**GaAlN2 (P4/mmm): setting the minimum direct gap by strain along [110] under uniaxial stress**

For GaAlN2 (P4/mmm), the minimum direct gap depends on strain along [110] under uniaxial stress. Which value gives 2.020 eV, within 0.010 eV? PBEsol calculations in VASP decide. The choice of settings is fixed. Calculations can be done at -1.5, -0.75, 0, +0.75 and +1.5 %, and at no other values.

The first run, at 0 %, gives 2.212 eV. The result is too high. One run says nothing about direction. So −1.5 % is tried. The result is 2.269 eV. This step made things worse. A run on the other side, at +1.5 %, gives 2.013 eV. This is within the tolerance. The search ends. For exactly 2.020 eV, interpolation between runs gives about +1.447 %.